The target is a maximum zone-centre phonon frequency without LO shift of 209 cm⁻¹ ± 30 cm⁻¹. Among 13 crystals that contain sulfur, candidates are calculated one by one using PBEsol (unnamed code).

The mean nearest-neighbour distance of the candidates, known from previous calculations, is listed below.

\begin{tabular}{lrr}
\hline
candidate & structure & mean nearest-neighbour distance (Å) \\
\hline
AlInS2 & C2/c & 2.43 \\
In3Te2S & I4/mmm & 2.86 \\
Zn2HgS3 & I2\_12\_12\_1 & 2.39 \\
ScNbS4 & I-4 & 2.30 \\
AgGaS2 & I-42d & 2.34 \\
Cu2HgSnTeSeS2 & Cm & 2.40 \\
AlAgS2 & P6\_3/mmc & 2.35 \\
LiCSN & R3m & 1.48 \\
Be4SnSe4S & Imm2 & 2.26 \\
MgCd5S6 & P3m1 & 2.50 \\
AlAgS2 & P3m1 & 2.40 \\
BeSO4 & I-4 & 1.50 \\
Zn3BeSeS3 & R3m & 2.22 \\
\hline
\end{tabular}

Candidates are ordered using a trend found earlier for crystals that contain sulfur, in which a larger mean nearest-neighbour distance mostly goes with a lower maximum zone-centre phonon frequency without LO shift. The first calculation, for Zn2HgS3, yields 335 cm⁻¹. Since the result is too high, the next candidate has a larger mean nearest-neighbour distance. MgCd5S6, with 2.50 Å, gives 362 cm⁻¹. Contrary to the rule, the result for MgCd5S6 is further from the target. Mean nearest-neighbour distance therefore does not fully control the result. Since the result is too high, the next candidate has a larger mean nearest-neighbour distance. In3Te2S, with 2.86 Å, gives 198 cm⁻¹. The crystal therefore matches the target of 209 cm⁻¹ within tolerance, after three runs.